Which of the crystals of space group Pm has the minimum optical phonon frequency we are after?

We have 11 crystals of space group Pm and want the one with a minimum optical phonon frequency of 45.42 cm⁻¹, allowing 2.00 cm⁻¹. The minimum optical phonon frequency is calculated with SevenNet-l3i5 in SevenNet for one candidate at a time. The table below lists the bulk modulus for each candidate, taken from earlier calculations.

| candidate | bulk modulus (GPa) |
|---|---|
| Hf4V2C3N3 | 246.51 |
| Ni2Cu3AgSn2 | 118.34 |
| In2AsP | 52.04 |
| V2W3C2N3 | 362.38 |
| CoNiPt2Si4 | 172.69 |
| TiIrRu2Si4 | 193.18 |
| BaZnSeO | 43.04 |
| PtIr3SiGe3 | 172.75 |
| Cd3CuSn2O8 | 116.25 |
| Ru4Si3Ge | 205.32 |
| TaSi3Ge2C2 | 122.98 |

Earlier results for crystals of space group Pm show that those with a higher bulk modulus mostly have a higher minimum optical phonon frequency. We use this to guide the choice.

The first candidate is Hf4V2C3N3, and its minimum optical phonon frequency comes out as 92.25 cm⁻¹.

The value is too high, so we choose In2AsP, which has a lower bulk modulus of 52.04 GPa. The calculation gives 45.09 cm⁻¹.

That is close enough to the target of 45.42 cm⁻¹, so the search ends with this crystal after two runs.